Which pressure gives ZnGa4CdO8 (F-43m) a band gap of 4.217 eV, within 0.030 eV? We find out by calculation with HSE06@PBE in GPAW 26.7.0. Structure relaxation was done separately, with PBEsol. Only the settings 0, 5, 10 and 20 GPa are open to us.

The search starts at 0 GPa, which gives 3.602 eV. The search starts at the edge of the range of settings. That first value is already too low. So every remaining candidate lies on one side. Next comes 10 GPa. The result is 3.943 eV. By a linear estimate, the target lies at about 18.0 GPa. The nearest setting available is 20 GPa, which yields 4.225 eV. The target was 4.217 eV. This result lies within the tolerance, so we stop after three runs.

For reference, the next table gathers all of these runs in the order in which they were done.

```
pressure (GPa)  band gap (eV)
0                       3.602
10                      3.943
20                      4.225
```